## Finding the biaxial strain in the (001) plane at which ZrHClO (Pmm2) reaches a target mean nearest-neighbour distance

At which biaxial strain in the (001) plane does the mean nearest-neighbour distance of ZrHClO (Pmm2) reach 1.6976 Å, within 0.0009 Å? Calculations with PBE in Quantum ESPRESSO 7.5 answer this. Runs can only be done at -1.6, -0.8, 0, +0.8 and +1.6 %. Nothing in between is available.

A first run at +0.8 % gives a value of 1.7090 Å. The value so far is too high. Since stretching a crystal usually moves its atoms apart, the next run moves to -0.8 %, which gives 1.6995 Å.

The target is still ahead in the same direction. At -1.6 %, the result is 1.6952 Å. Settings -1.6 % and -0.8 % are neighbours, and their results enclose 1.6976 Å. Both miss the tolerance. The best available choice is -0.8 %, giving 1.6995 Å, while a straight line between the two results crosses the target at about -1.15 %.

The following table summarizes every run so far, in chronological order.

| strain (%) | mean nearest-neighbour distance (Å) |
|---|---|
| 0.8 | 1.7090 |
| -0.8 | 1.6995 |
| -1.6 | 1.6952 |